This entry searches 12 crystals of space group P-43m for a volume per atom of 27.4 Å³, allowing a deviation of 1.0 Å³. Each candidate is calculated separately with PBE in VASP. The following table gives the mean atomic mass of every candidate, which is available beforehand:

| candidate | mean atomic mass (u) |
|---|---|
| NbC4 | 28 |
| Be7S | 12 |
| In4SbAs3 | 101 |
| Ge5Sb | 81 |
| In4S3 | 79 |
| H4BrN | 16 |
| BiTe4 | 144 |
| RuBrCl4 | 54 |
| ScIn4 | 101 |
| Sr4O3 | 57 |
| Si7N | 26 |
| Li4NbBeP3 | 25 |

Among crystals of space group P-43m, a higher mean atomic mass has generally gone together with a larger volume per atom in earlier results, and the search makes use of this.

1. The first candidate is Li4NbBeP3, for which the volume per atom comes out as 17.8 Å³.
2. Being too low, this result points to a crystal with a higher mean atomic mass. The choice falls on Sr4O3 (57 u), which yields 26.9 Å³.

Its value lies within the tolerance, and this crystal is accordingly the one that was sought. The search required two runs.